Choice of strain along [11-20] under uniaxial stress for a required volume per atom in MnBi2Te4 (R-3m)

For MnBi2Te4 (R-3m), which strain along [11-20] under uniaxial stress gives a volume per atom of 30.962 Å³ within 0.020 Å³? Calculations with PBE+D3(BJ) in the unnamed code answer this. Runs are possible at 0, +1.5, +3 and +4.5 % only.

Start at +1.5 %. Result: 30.688 Å³. Current result: too low. From physics, stretching a crystal usually gives it more volume. So the search moves to +3 %. Result: 30.832 Å³. The last two points, joined by a straight line, hit the target near +4.4 %. Next run: +4.5 %. Result: 30.964 Å³. That meets the target of 30.962 Å³ within the tolerance. No further runs are needed.

Run log, in chronological order:

```
strain (%)  volume per atom (Å³)
1.5                       30.688
3                         30.832
4.5                       30.964
```